### Setting the pressure to reach a chosen minimum optical phonon frequency in Mg2Si (antifluorite)

At which pressure does the minimum optical phonon frequency of Mg2Si (antifluorite) come to 293 cm⁻¹? We accept results within 2 cm⁻¹. The calculations use PBEsol in VASP. Only the following settings are possible for the runs: 0, 2, 4 and 6 GPa.

We begin with a run at 0 GPa. It gives 261 cm⁻¹. The search started at one end of the range, and the result was too low. That leaves only the settings on one side. I chose 2 GPa for the next run. The result was 273 cm⁻¹.

A linear estimate from the last two runs gives about 5.3 GPa. The closest setting we have is 6 GPa. The run there gives 293 cm⁻¹. This is within the tolerance of the target, so the search ends.